### Searching cadmium-doped crystals for a chosen maximum gap near the Fermi level

In this example, the question is which of 12 cadmium-doped crystals has a maximum gap near the Fermi level of 3.9 eV, within 0.1 eV. We calculate the maximum gap near the Fermi level for one candidate at a time, using r2SCAN in VASP 6.6.1.

Earlier calculations give the distance to the site's neighbours of each candidate, listed in the table below.

| candidate | crystal structure | defect | mean distance to neighbours (Å) |
|---|---|---|---|
| Ga3In3As5P | Pmm2 | Cd-doped, cell of 24 atoms | 2.58 |
| TlBiSeS | R3m | Cd-doped, cell of 28 atoms | 2.89 |
| CaTaAlO5 | C2/c | Cd-doped, cell of 32 atoms | 2.11 |
| Ag3AsSe4 | I-42m | Cd-doped, cell of 32 atoms | 2.67 |
| NaYS2 | R-3m | Cd-doped, cell of 28 atoms | 2.84 |
| Li2WSnO6 | R3 | Cd-doped, cell of 40 atoms | 2.15 |
| Y2Sc5InN8 | C222 | Cd-doped, cell of 32 atoms | 2.44 |
| SnSbPS6 | R3 | Cd-doped, cell of 36 atoms | 2.73 |
| Sr3AlO4F | I4/mcm | Cd-doped, cell of 36 atoms | 2.10 |
| CuBS2 | I-42d | Cd-doped, cell of 40 atoms | 2.47 |
| ZnS | wurtzite | Cd-doped, cell of 36 atoms | 2.50 |
| MgZn2Se3 | P3m1 | Cd-doped, cell of 24 atoms | 2.63 |

What do earlier results for cadmium-doped crystals tell us? Mostly, a larger distance to the site's neighbours goes together with a smaller maximum gap near the Fermi level, and we will let this guide the choice.

Starting with Cd-doped MgZn2Se3, the calculation yields 2.0 eV. This is too low, so a crystal with a smaller distance to the site's neighbours is taken next: Cd-doped Li2WSnO6, with 2.15 Å. It gives 3.1 eV. That falls short, so the next candidate is Cd-doped Sr3AlO4F, with a smaller distance to the site's neighbours of 2.10 Å. Its result is 3.9 eV. This is the crystal we were looking for, so the search is finished.